Finding a crystal with the wanted band gap among crystals that contain arsenic

To find which of 10 crystals that contain arsenic had a band gap of 2.10 eV (tolerance 0.08 eV), I calculated the band gap candidate by candidate using VASP 6.6.1 with r2SCAN. All structures had been relaxed with PBEsol first, and the calculations here were done on those.

I already had the mean atomic mass for all candidates:

| candidate | structure | mean atomic mass (u) |
|---|---|---|
| AlGaIn2As3P | Pm | 73 |
| Al3Ga2InAs3P3 | Cm | 54 |
| BaNi2As2 | C2/m | 81 |
| AlIn2As3 | C222 | 80 |
| AuAsO2 | R-3m | 76 |
| Ga2Sb3As2P3 | R3m | 75 |
| NiAs2O4 | P4_2/mbc | 39 |
| Mn2AsN | P-6m2 | 50 |
| ScAsO4 | I4_1/a | 31 |
| Li3Ag3AsN | P3m1 | 54 |

Earlier results for crystals that contain arsenic showed that those with a higher mean atomic mass mostly had a smaller band gap, so I used that to guide the choice.

My first pick was Ga2Sb3As2P3, with a result of 0.00 eV.

Too low, so I moved to a lower mean atomic mass and tried Mn2AsN, whose mean atomic mass is 50 u. The result was 0.00 eV.

Since the value was too low, I went for ScAsO4, with a lower mean atomic mass of 31 u. It came out at 4.02 eV.

A linear estimate from the previous two results put the target at a mean atomic mass near 40 u. Next was NiAs2O4, whose mean atomic mass of 39 u was the closest left, and it came out at 1.98 eV.

No untried candidate had a mean atomic mass between 31 u and 39 u, which is where the results and the search rule placed the crystal we were after. I closed the search at that point. The closest value came from NiAs2O4, at 1.98 eV.